At which share of Nd replaced by La does Nd2Zr2O7 (Fd-3m) reach a net spin moment per atom of 0.27 μB, within 0.02 μB? We settle this with PBEsol calculations done in VASP 6.6.1. The calculations can be done at 0, 25, 50 and 75 % and at no other settings.

A first run at 75 % yields 0.14 μB. The first run already used the setting at the end of the range, and its value came out too low. Only settings on one side remain, so the next run used 50 %, which gave 0.27 μB. This result is inside the tolerance, so the search is complete.